This experiment searches 9 crystals that contain niobium for a shear modulus of 55.3 GPa, allowing 5.0 GPa either way. Each candidate is calculated separately with PET-OMAD-S, using UPET.

The following values of formation energy come from earlier calculations on the candidates.

```
candidate	structure	formation energy (eV/atom)
Zr2Nb2VN5	R3m	-1.472
NbVAsP	Imm2	-0.829
Zr2Nb2RuN5	R3m	-1.185
NbAl2Ru	I-4m2	-0.355
Nb2BiPS4	P-3m1	-0.764
Ta2NbV2C5	Imm2	-0.576
Ta2NbCN2	P-6m2	-1.022
NbAs2PI2	Imm2	-0.106
TiNb3N4	Pm-3m	-1.369
```

Among crystals that contain niobium, a higher formation energy has mostly gone together with a lower shear modulus in earlier results. The search uses this as a guide.

We start with Zr2Nb2RuN5. Its shear modulus comes out as 119.5 GPa. Because the last result exceeds the target, Ta2NbV2C5 is taken next for its higher formation energy of -0.576 eV/atom. Its result is 150.0 GPa. This runs against the rule of thumb: the result for Ta2NbV2C5 lies further from the target. The formation energy is therefore not the only thing that matters, and the search proceeds. Since the value is too high, the next crystal should have a higher formation energy. The choice is NbAs2PI2, at -0.106 eV/atom, and it yields 14.6 GPa. Assuming a linear relation through the last two results, the target corresponds to a formation energy of about -0.247 eV/atom. The remaining candidate closest to this is NbAl2Ru, with a formation energy of -0.355 eV/atom, and it yields 54.9 GPa. With this the search is complete. This crystal meets the target of 55.3 GPa within the tolerance.